Looking for the right band gap among crystals that contain silicon

Here we search for a band gap of 1.4 eV, within 0.1 eV, among 11 crystals that contain silicon. Candidates are calculated one at a time with r2SCAN in the unnamed plane-wave code.

The table below lists the mean nearest-neighbour distance for each candidate, taken from earlier calculations.

```
candidate  structure  mean nearest-neighbour distance (Å)
Ti2VWSi4        Pmm2                                 2.57
HfWSi2         P-6m2                                 2.60
NaAlSi        P4/nmm                                 2.75
Sc2SiSnO7         Cm                                 1.82
WMoSi3Ge        Amm2                                 2.60
ZrHfSi2O8       Cmmm                                 1.85
Si4SnC5          R3m                                 1.90
Si5Ge6Sn          C2                                 2.42
Mo2SiC          R-3m                                 2.26
HfSiGe2O8       Cmm2                                 1.85
Si5Sn7            C2                                 2.55
```

We pick candidates with one trend in mind. In earlier results for crystals that contain silicon, a larger mean nearest-neighbour distance mostly came with a smaller band gap. Our first run is for WMoSi3Ge, which gives 0.0 eV. Too low. Next is Mo2SiC, whose mean nearest-neighbour distance is smaller, at 2.26 Å. Its result is 0.0 eV. That is too low, so the next candidate should have a smaller mean nearest-neighbour distance: Si4SnC5, with 1.90 Å. It gives 1.4 eV. That is close enough to the target of 1.4 eV, so the search ends with this crystal after three runs.